## Band gap of ZnSe2 (Pa-3) as a function of strain along [110] under uniaxial stress

Aim: find the strain along [110] under uniaxial stress at which ZnSe2 (Pa-3) has a band gap of 0.671 eV, within 0.007 eV. Method: PBE+D4, run in CP2K. Before these calculations, each structure was relaxed using PBEsol. The available settings are -3, -2, -1 and 0 %, and no others.

Starting at 0 %, the value comes out at 0.715 eV.

The first run used the setting at one end of the range, and its value was too high. Only settings on one side remain, so -1 % is next. It gives 0.669 eV.

The result is within the tolerance. The search is complete after two runs.

An interpolation between the runs gives about -0.96 % for exactly 0.671 eV.